# Finding the biaxial strain in the (001) plane that gives NbCr2 (cubic Laves) a chosen volume per atom

For NbCr2 (cubic Laves), we searched for the biaxial strain in the (001) plane at which the volume per atom equals 13.507 Å³ to within 0.020 Å³, using PBEsol as implemented in Quantum ESPRESSO 7.5. The setting can take only the values -1.2, 0, +1.2 and +2.4 %, and no other values were available for the calculations.

Starting at +1.2 %, we obtain 13.608 Å³. At this point the value is too high. It is known that stretching a crystal usually gives it more volume. Following this, we chose 0 %, which gives 13.499 Å³. With this, the target of 13.507 Å³ is met within the tolerance, and the search is finished after two runs. By interpolation between the runs, the exact value of 13.507 Å³ corresponds to about +0.09 %.